Reaching a wanted in-plane stress in CdTe (zinc blende): a scan of the biaxial strain in the (001) plane

The aim is to find the biaxial strain in the (001) plane at which the in-plane stress of CdTe (zinc blende) reaches 0.47 GPa, within 0.10 GPa. Calculations with SCAN in GPAW are used to answer this. At settings other than -2.4, -1.2, +1.2 and +2.4 %, no runs could be done.

Starting at -2.4 % gives a value of -1.05 GPa.
Up to this point the value was too low. It is known that more stretching needs more tensile stress, so the search moved to +1.2 % and obtained 0.47 GPa.
The result lies close enough to 0.47 GPa to count as a match, and the search stopped here.